Worked exercise: from a list of 15 crystals that contain vanadium, identify one with an elastic constant C13 of 173.81 GPa, give or take 4.00 GPa. The calculations use PET-OMat-S in UPET and are done one by one.

For each candidate the formation energy has been calculated before, and the values are listed in the table.

<table>
<tr><th>candidate</th><th>structure</th><th>formation energy (eV/atom)</th></tr>
<tr><td>ScVHg</td><td>I4mm</td><td>0.11</td></tr>
<tr><td>V2Al</td><td>P4_2/mnm</td><td>-0.16</td></tr>
<tr><td>Ti2VCN2</td><td>I4/mmm</td><td>-1.32</td></tr>
<tr><td>Ti2VCN2</td><td>P3m1</td><td>-1.30</td></tr>
<tr><td>VAlC2</td><td>P6_3mc</td><td>0.12</td></tr>
<tr><td>VSi2SnC2</td><td>P3m1</td><td>0.24</td></tr>
<tr><td>TaVN</td><td>P3m1</td><td>-0.87</td></tr>
<tr><td>Nb2V2Si4As3P</td><td>I4mm</td><td>-0.51</td></tr>
<tr><td>TaV5Si2C4</td><td>P-3m1</td><td>-0.56</td></tr>
<tr><td>MgVAs2</td><td>P6_3/mmc</td><td>-0.33</td></tr>
<tr><td>Ti4VC5</td><td>R-3m</td><td>-0.80</td></tr>
<tr><td>VCo2Ir2Ge</td><td>P-6m2</td><td>-0.08</td></tr>
<tr><td>VCr2WN2</td><td>P4mm</td><td>-0.47</td></tr>
<tr><td>TiVMnCo</td><td>P4mm</td><td>-0.30</td></tr>
<tr><td>V2CoNi2Si4</td><td>P3m1</td><td>-0.21</td></tr>
</table>

For crystals that contain vanadium, earlier results indicate that the elastic constant C13 is mostly lower where the formation energy is higher. We let this steer the search. Starting with V2CoNi2Si4, the calculation gives 128.25 GPa. Too low, so a lower formation energy is wanted. We take Ti4VC5 (-0.80 eV/atom), which yields 149.61 GPa. The target has not been reached, and so the next choice is Ti2VCN2 (P3m1), with a lower formation energy (-1.30 eV/atom). This gives 172.29 GPa. That matches the target of 173.81 GPa, so this crystal is the one sought.